Here, 8 crystals that contain copper are candidates, and the task is to find one whose volume per atom is 9.99 Å³, within 0.50 Å³. Volume per atom is calculated for each in turn with PBE+D2 in Quantum ESPRESSO 7.5.

Known values of mean atomic mass for all candidates are as follows.

| candidate | structure | mean atomic mass (u) |
|---|---|---|
| CuI | wurtzite | 95.2 |
| ScTiCu2 | P4/mmm | 55.0 |
| CuI | zinc blende | 95.2 |
| CuI | rock salt | 95.2 |
| InCuO2 | P6_3/mmc | 52.6 |
| CuI | P-3m1 | 95.2 |
| AlCuO2 | P6_3/mmc | 30.6 |
| YCuO2 | P6_3/mmc | 46.1 |

Earlier results for crystals that contain copper show that those with a higher mean atomic mass mostly have a larger volume per atom, and this guides the choice.

Starting with CuI (wurtzite), the volume per atom comes out as 26.26 Å³. Too high. Next comes AlCuO2, whose mean atomic mass is lower at 30.6 u, and it gives 10.10 Å³. That value lies within the tolerance, and the search among crystals ends here after two runs.